### Which of the crystals of four elements has the density I want?

My aim was a crystal with a density of 7.51 g/cm³, within 0.40 g/cm³, chosen from 8 crystals of four elements. I calculated each candidate's density in turn with r2SCAN in VASP.

I started from the known mean atomic mass of each candidate:

| candidate | mean atomic mass (u) |
|---|---|
| Ta12Si2GeSn (Fm-3) | 151.18 |
| ScAl4InN6 (C2/m) | 29.31 |
| TiTa2CrO8 (Imm2) | 49.15 |
| LuFe2BiO6 (P4/mmm) | 59.16 |
| HfWCN (R3m) | 97.09 |
| MgZnHgTe3 (Imm2) | 112.18 |
| HfTa4W2C7 (R3m) | 96.72 |
| Ta3Nb2VN3 (Cm) | 91.29 |

Earlier results offer a useful hint for crystals of four elements. Those with a higher mean atomic mass mostly also have a higher density, so I chose with that in mind.

The search opens with Ta12Si2GeSn, whose density turns out to be 14.55 g/cm³. The result is above the target, so I picked HfTa4W2C7, whose mean atomic mass is lower at 96.72 u. It gives 14.50 g/cm³. The value is too high, so the next candidate has a lower mean atomic mass: ScAl4InN6, at 29.31 u, giving 5.06 g/cm³. Drawing a straight line through the last two results, I expect the target near a mean atomic mass of 46.81 u. The closest candidate left is TiTa2CrO8, at 49.15 u, which gives 7.33 g/cm³. The search ends with TiTa2CrO8, which gives 7.33 g/cm³, after four runs.